Which pressure brings the density of Ge (P6_3/mmc) to 5.525 g/cm³, within 0.020 g/cm³? PET-OMAD-S calculations in UPET are made at several settings to find out. The available settings are limited to 0, 1.5, 3 and 6 GPa.

Starting at 0 GPa gives a value of 5.297 g/cm³. It is known that pressure raises the density. The value so far being too low, 3 GPa was chosen next and gave 5.518 g/cm³. This is within the tolerance. The search ends after two runs.